For GaInAs2 (Cm), the strain along [100] under uniaxial stress giving a uniaxial stress of -1.824 GPa within 0.200 GPa is located with PBE calculations in VASP. Only -2.4, -1.2, +1.2 and +2.4 % are supported as settings for new runs.

The calculation at +2.4 % yields 1.954 GPa. It is known that more stretching needs more tensile stress. With the current value too high, -1.2 % was therefore chosen next, and -0.973 GPa was obtained. The linear estimate based on the last two runs is -2.2 %. Taking the nearest available setting, -2.4 %, yields -1.956 GPa. This result lies within the tolerance of the target value, so no further runs were made.